# Searching crystals that contain tellurium for a crystal with a target effective electron mass

Among 9 crystals that contain tellurium, I searched for one whose effective electron mass is 0.084 mₑ to within 0.020 mₑ. Each candidate was calculated separately with MS2 in GPAW. I took the structures from an earlier relaxation at the PBE level. I start from the band gap of the candidates, which earlier calculations have already determined. The values are listed below.

| candidate | band gap (eV) |
|---|---|
| MgZnCdTe3 (P3m1) | 1.25 |
| BaSrTeO (P4/mmm) | 1.47 |
| Y2MgTe4 (P-6m2) | 1.31 |
| AlGaAg2Te4 (I-4) | 0.87 |
| Na2Sb2TeS3 (Cm) | 1.03 |
| KLiTe2H2 (Pm) | 2.78 |
| Na2BiSbTeS3 (Cm) | 1.00 |
| Mg5HgTe4Se2 (P3m1) | 0.97 |
| Mg3Zn2CdTe6 (P3m1) | 1.35 |

To choose among the candidates, I rely on earlier results for crystals that contain tellurium, which show that those with a larger band gap mostly have a larger effective electron mass.

1. I started with Mg5HgTe4Se2 and obtained 0.140 mₑ.
2. The result is above the target. Next came AlGaAg2Te4, with a smaller band gap of 0.87 eV, which gave 0.095 mₑ.

That matches the target of 0.084 mₑ within the tolerance, so this is the crystal I was after.